The task is to find the biaxial strain in the (001) plane at which the volume per atom of AlGa2InO6 (Cm) reaches 11.231 Å³, within 0.010 Å³. We answer it with PBEsol calculations in Quantum ESPRESSO. Here the available settings are 0, +0.5, +1 and +1.5 %, and results exist for no others.

The search opens with a run at 0 %, which gives 11.160 Å³. We know that stretching a crystal usually gives it more volume. With the value so far too low, this tells us to continue with +0.5 %, and that run yields 11.235 Å³. This meets the target of 11.231 Å³ within the tolerance, which ends the search. By interpolation between the runs, the exact target of 11.231 Å³ corresponds to about +0.473 %.